### A target mean nearest-neighbour distance among crystals that contain sodium

We search 13 crystals that contain sodium for a mean nearest-neighbour distance of 3.23 Å, with a tolerance of 0.05 Å. Candidates are calculated one by one using r2SCAN in the unnamed plane-wave code.

The following table gives the known mean atomic mass for each candidate.

```
candidate   structure  mean atomic mass (u)
Na2Cu4S3         C2/m                    44
K2Na3Br5       I4/mmm                    55
NaLiTe         P4/nmm                    53
Na3LiCu4O4       Imm2                    33
Na2Ga          I4/mcm                    39
Na9Sn4           Cmcm                    52
Na2Au2TeSe       P4mm                   108
KNaMnCl6         P312                    37
NaI         rock salt                    75
NaHO           P2_1/m                    13
Na3Y3Se5S          Cm                    64
NaLiNbSbO6         R3                    34
NaLaHf2O6       Fm-3m                    61
```

Within crystals that contain sodium, earlier results show that the mean nearest-neighbour distance is mostly larger when the mean atomic mass is higher. Candidates are chosen with this in mind.

The search begins with Na2Ga, which gives 3.01 Å.

We need a higher value and therefore a higher mean atomic mass. The next candidate, Na9Sn4 (52 u), yields 3.12 Å.

The last two results, joined by a straight line, point to a mean atomic mass near 65 u. Running Na3Y3Se5S, whose mean atomic mass of 64 u is the nearest among those left, gives 2.86 Å.

Na3Y3Se5S went the wrong way relative to the target. The mean atomic mass does not tell the whole story, so the search continues. Since the value is below the target, the next choice is NaI, whose mean atomic mass is higher at 75 u. The result is 3.23 Å.

The search ends with this crystal, which meets the target after four runs.